At which pressure the density of states near the Fermi level of KGeAsCl2 (P-6m2) reaches 1.09 states/eV per atom, within 0.01 states/eV per atom, is determined below by a series of PBE calculations in GPAW 26.7.0. The available runs are restricted to the settings 0, 1.5, 3 and 4.5 GPa.

A first calculation at 4.5 GPa gives 1.04 states/eV per atom. Because the initial run was made at the extreme setting and its value was too low, the search could continue in one direction only. At 1.5 GPa the value is 1.13 states/eV per atom. A linear estimate from the last two runs places the target near 2.8 GPa. The closest setting available, 3 GPa, yields 1.09 states/eV per atom. This meets the target within the tolerance, and the search is concluded.